This search looked for the pressure that brought the mean nearest-neighbour distance of BaZrO3 (cubic perovskite) to 2.2596 Å, within 0.0009 Å, using rigid-ion Morse calculations in LAMMPS. The calculations could be set up only at the following settings: 0, 1.5, 3 and 4.5 GPa.

At 0 GPa, the first result was 2.2719 Å.
The last value was too high. The next setting, 3 GPa, was taken from the side indicated by the fact that pressure usually brings the atoms closer together, and the run gave 2.2599 Å.
That value was close enough to 2.2596 Å, and the search stopped there, having taken two runs.